At what pressure does CuI (zinc blende) reach a linear thermal expansion coefficient at 300 K of 11.03 ×10⁻⁶/K, within 0.20 ×10⁻⁶/K? I addressed this with a series of PBEsol calculations in Quantum ESPRESSO 7.5. Calculations can be carried out only at the following settings: 0, 0.5, 1 and 2 GPa.

I started the search at 0 GPa, which gave 13.28 ×10⁻⁶/K.
Starting from an extreme setting gave a value that was too high. With every remaining setting on one side, 0.5 GPa was tried next, and the result was 12.03 ×10⁻⁶/K.
From a linear estimate through the last two points, the target should lie at roughly 0.90 GPa. I chose 1 GPa as the nearest available setting, which gave 11.14 ×10⁻⁶/K.
The result agrees with the target within the tolerance, and the search was complete after three runs.

The runs discussed so far are summarised below, in the order in which I made them.

```
pressure (GPa)  linear thermal expansion at 300 K (×10⁻⁶/K)
0                                                     13.28
0.5                                                   12.03
1                                                     11.14
```